Searching crystals of 5 elements for a target longitudinal speed of sound

Here I try to find, out of 11 crystals of 5 elements, one whose longitudinal speed of sound is 5.316 km/s within 0.100 km/s. Each candidate is calculated separately with MACE-MPA-0 in MACE. I list below the volume per atom of each candidate, as known from earlier calculations.

\begin{tabular}{lrr}
\hline
candidate & structure & volume per atom (Å³) \\
\hline
Na4MgZnSi2O8 & P1 & 13.17 \\
Sc2AlGa3P5N & P31m & 20.63 \\
Al3B3Sb2PN3 & P31m & 13.81 \\
Al2GaIn2As2P3 & Pm & 24.09 \\
Mg2ZnCdAgAu & P3m1 & 18.82 \\
MgScGa3CdO8 & R3m & 11.75 \\
Mg2CdHgTe3S & Pmm2 & 33.14 \\
ZnCd2CuGe2O8 & Pm & 11.55 \\
La3YTa2Nb2O16 & C2 & 13.82 \\
GeSnBiSb3Te8 & Pm & 31.70 \\
HfTa2NbV2C4 & Pm & 12.29 \\
\hline
\end{tabular}

Among crystals of 5 elements, those with a larger volume per atom have mostly shown a lower longitudinal speed of sound in earlier results. I relied on this when selecting candidates.

Starting with Mg2CdHgTe3S, I obtain a longitudinal speed of sound of 3.366 km/s. To bring the value up, I pick Al2GaIn2As2P3, with a smaller volume per atom (24.09 Å³), and get 5.342 km/s. So this crystal is the one I was looking for, found after two runs.